# A target minimum direct gap among crystals of space group C2

Using r2SCAN in Quantum ESPRESSO 7.5, we calculate the minimum direct gap of 9 crystals of space group C2 one after the other until one of them comes within 0.200 eV of 4.302 eV. Structural relaxation was done beforehand with PBEsol. Each candidate's mean atomic mass is already available and is shown in the table.

```
candidate,mean atomic mass (u)
CO2,14.67
Sc4N3F3,27.88
V2ZnO6,29.25
Y4N3F3,45.46
TiO2,26.62
Si2CO6,18.24
LaScSi2O7,32.00
KCuH2O2,22.78
YScSi2O7,27.46
```

In crystals of space group C2, as earlier results show, the minimum direct gap mostly decreases as the mean atomic mass becomes higher. This served as our guide in the search.

1. The first candidate is Si2CO6, and its minimum direct gap comes out as 7.029 eV.
2. The result is above the target. We therefore pick V2ZnO6, whose mean atomic mass is higher at 29.25 u, and obtain 3.059 eV.
3. A straight-line estimate through the latest two results gives a mean atomic mass of about 25.80 u. Of the candidates not yet calculated, TiO2 lies nearest, at 26.62 u, and yields 4.298 eV.

This crystal therefore meets the requirement, which completes the search after three runs.